How to screen crystals that contain rubidium for a target volume per atom

Here we look for a crystal with a volume per atom of 17.55 Å³, within 0.90 Å³, among 12 crystals that contain rubidium. One candidate at a time is calculated with r2SCAN using VASP 6.6.1. Before starting, here is the mean atomic mass of each candidate, which is already known.

```
candidate            structure  mean atomic mass (u)
CsRbS3                  Cmc2_1                 62.91
RbKNb2O6                P4/mmm                 40.64
CsRbSr2Cl6                Amm2                 60.63
CsRbAgAuCl6              F-43m                 73.59
Rb2ZrF6                  P-3m1                 41.79
Rb2CO3                P6_3/mcm                 38.49
RbMgBi                  P4/nmm                106.25
Rb2WI6                   Fm-3m                124.02
Rb2SnBr4Cl2             I4/mmm                 75.57
RbNiF3        cubic perovskite                 40.23
Rb2KAsCl6                Fm-3m                 49.77
Cs3RbPt2Cl12             P-4m2                 72.21
```

Here a trend helps: among crystals that contain rubidium, a higher mean atomic mass mostly goes with a larger volume per atom, according to earlier results. This guides which candidate to try next.

As a first try, RbKNb2O6 gives 12.99 Å³. This is too low, so a crystal with a higher mean atomic mass is taken next: Rb2KAsCl6, with 49.77 u. It gives 31.73 Å³. Using a straight line through the two latest results, the estimate is a mean atomic mass of about 42.86 u. Of the candidates left, Rb2ZrF6 (41.79 u) is closest, and its result is 17.15 Å³. This is the crystal we were looking for, so the search is finished.